A target mean nearest-neighbour distance among crystals of space group Pmm2

We look for a crystal among 9 crystals of space group Pmm2 whose mean nearest-neighbour distance is 1.9641 Å, to within 0.0400 Å. Candidates are calculated one by one with PW91 in SIESTA 5.4.2.

For all candidates the mean atomic mass is already known. It is listed here.

| candidate | mean atomic mass (u) |
|---|---|
| Ta3Si5Ge8 | 79.0 |
| LiHf2GaO6 | 53.0 |
| KScHf2O6 | 53.7 |
| CuAg5Sn2 | 105.0 |
| Ag2AuSn | 132.9 |
| LiHf2InO6 | 57.5 |
| LiHf2AlO6 | 48.7 |
| SrHfTiPbO6 | 61.7 |
| Ag2PdSn | 110.2 |

Earlier results for crystals of space group Pmm2 show that those with a higher mean atomic mass mostly have a larger mean nearest-neighbour distance. This guides the choice of the next candidate.

The first candidate is KScHf2O6, whose mean nearest-neighbour distance comes out at 2.0764 Å.

The value is too high, which points to a lower mean atomic mass. The next choice, LiHf2AlO6 at 48.7 u, yields 1.9821 Å.

This crystal meets the target of 1.9641 Å, and the search stops after two runs.